The question addressed here is what strain along [110] under uniaxial stress gives KNbO3 (P4mm) a maximum zone-centre phonon frequency without LO shift of 609.82 cm⁻¹, to within 1.00 cm⁻¹. Each step is a calculation with PBEsol, carried out in the unnamed plane-wave code. The available settings are limited to -2.25, -1.5, -0.75 and 0 %.

A first calculation at −0.75 % returns 592.75 cm⁻¹.

This is too low, and a single run does not show which direction to take, so a second run is made at −2.25 %. It gives 609.13 cm⁻¹. That lies close enough to 609.82 cm⁻¹, and the search stops after two runs.